# Finding the pressure that gives FeSbO2F2 (C2/c) a chosen mean nearest-neighbour distance

We look for the pressure that brings the mean nearest-neighbour distance of FeSbO2F2 (C2/c) to 1.939 Å, allowing a tolerance of 0.001 Å. The calculations use r2SCAN in VASP. Calculations are available only at 0, 2, 4, 6 and 8 GPa, so the answer has to be one of these settings.

At 0 GPa, the starting point, the result is 1.965 Å. At present the result is too high. We know that pressure usually brings the atoms closer together, and this points towards 2 GPa. That setting gives 1.957 Å. A straight line through the last two runs reaches the target at about 6.5 GPa. The nearest available setting is 6 GPa, which gives 1.944 Å. Fitting a straight line to the last two runs puts the target at about 7.5 GPa. We take 8 GPa, as close as we can get, and find 1.939 Å. This lies within the tolerance, so 1.939 Å counts as reached after four runs in total.